Here, 15 crystals of three elements are candidates, and the task is to find one whose formation energy is −1.528 eV/atom, within 0.090 eV/atom. Formation energy is calculated for each in turn with MACE-MPA-0 in MACE.

Each candidate's mean nearest-neighbour distance, known from earlier calculations, is given in the following table.

```
candidate,structure,mean nearest-neighbour distance (Å)
Ge2SnTe3,Cm,2.8869
CaHfO3,P4mm,2.1034
Cu6PtRh,P-6m2,2.6056
ZrTaC,P3m1,2.2365
RbNbO3,Amm2,2.1000
HfWN,P3m1,2.1677
LaCeBr6,P-6,3.0673
TiNbNi4,F-43m,2.5287
Zr2NbAl9,C2/m,2.7178
B5SbN6,P3m1,1.6268
GaIn3As4,P3m1,2.6114
Zn5CdO6,Cm,2.0163
Ni2GeP,P-6m2,2.3788
ZrCrN2,P-3m1,2.1726
In7Au4Sn,P-43m,2.9013
```

Guiding the choice here is a trend from earlier results for crystals of three elements, in which a larger mean nearest-neighbour distance mostly comes with a higher formation energy.

The first candidate is ZrCrN2, with a formation energy of −0.782 eV/atom. Since the result is too high, Zn5CdO6 is chosen for its smaller mean nearest-neighbour distance (2.0163 Å). It gives −1.485 eV/atom. With the target of −1.528 eV/atom met within the tolerance, this crystal is the one that was looked for.